Searching zinc-doped crystals for a given substitution energy

Which of 11 zinc-doped crystals has a substitution energy of 2.25 eV, to within 0.20 eV? The substitution energy is calculated with MACE-MPA-0 in MACE, one candidate at a time. From earlier calculations, the candidates have the following values of change in volume per atom.

| candidate | crystal structure | defect | change in volume (%) |
|---|---|---|---|
| La3GdPt4Bi4 | P-43m | Zn-doped, cell of 24 atoms | 0.852 |
| Ti6AlInC2 | P4/mmm | Zn-doped, cell of 40 atoms | −0.283 |
| Al2Si | I4/mmm | Zn-doped, cell of 27 atoms | 1.255 |
| CoWP | Pnma | Zn-doped, cell of 24 atoms | 1.619 |
| BN | zinc blende | Zn-doped, cell of 54 atoms | 2.840 |
| PtIr3 | Cmmm | Zn-doped, cell of 32 atoms | −0.176 |
| GaAlN2 | R3m | Zn-doped, cell of 28 atoms | −0.071 |
| ScAl2GaO6 | R3 | Zn-doped, cell of 40 atoms | 2.126 |
| MnCuAs | Pnma | Zn-doped, cell of 24 atoms | 1.206 |
| Nb6AlSiC4 | P-6m2 | Zn-doped, cell of 48 atoms | −0.021 |
| SrCu2As2 | I4/mmm | Zn-doped, cell of 25 atoms | 1.525 |

Earlier results for zinc-doped crystals show that those with a larger change in volume per atom mostly have a higher substitution energy. This guides the choice here, though the rule is drawn from zinc-doped crystals only.

For Zn-doped GaAlN2, the first candidate, the substitution energy is 1.55 eV. Since the value is too low, Zn-doped Nb6AlSiC4 is chosen for its larger change in volume per atom of −0.021 %. Its result is 0.73 eV. For Zn-doped Nb6AlSiC4, the result moved away from the target rather than towards it. Change in volume per atom is therefore not the whole story. The search continues. Since the value is too low, Zn-doped MnCuAs is chosen for its larger change in volume per atom of 1.206 %. Its result is 0.35 eV. Against the rule of thumb, Zn-doped MnCuAs ends up further from the target. Clearly change in volume per atom is not the only factor. The search goes on. Since the value is too low, Zn-doped ScAl2GaO6 is chosen for its larger change in volume per atom of 2.126 %. Its result is 4.81 eV. Joining the last two points with a straight line gives a change in volume per atom near 1.598 %. Zn-doped CoWP, with 1.619 %, is nearest among the rest and gives 2.24 eV. Zn-doped CoWP meets the target with 2.24 eV, after five runs.